# Search among crystals that contain magnesium by electronic permittivity

Calculations with r2SCAN in the unnamed plane-wave code are made, candidate by candidate, to find which of 13 crystals that contain magnesium reaches an electronic permittivity of 5.75 within 0.20. Earlier calculations give the band gap of every candidate, as listed in the following table.

| candidate | structure | band gap (eV) |
|---|---|---|
| Mg2Cd2Te3S | Cm | 1.661 |
| Mg2GeSnAs2P2 | C2 | 1.546 |
| KMgP | P4/nmm | 2.306 |
| KMgF3 | cubic perovskite | 8.299 |
| Ca2MgSe3 | Cc | 3.498 |
| Mg2GaAgSe4 | I-42m | 2.000 |
| MgCd5S6 | Cm | 1.890 |
| MgTa2O6 | C2/m | 5.022 |
| Mg3ZnF8 | Immm | 6.404 |
| Mg2GaAgS4 | I-42m | 2.622 |
| Ca3MgC8 | Immm | 2.228 |
| Mg4ClF7 | Pm | 5.136 |
| Mg8Se3S5 | P3m1 | 3.383 |

The choice is guided by earlier results for crystals that contain magnesium, in which a larger band gap mostly came with a lower electronic permittivity. A value of 5.12 is calculated for the first candidate, MgCd5S6. With the result too low, Mg2GeSnAs2P2 is calculated next, as its band gap of 1.546 eV is smaller. The value obtained is 9.04. A larger band gap is sought because the last value is too high. The candidate Mg2Cd2Te3S (1.661 eV) is taken and gives 5.83. This result is close enough to 5.75, and the crystal is taken as the one sought. In total, three runs were made.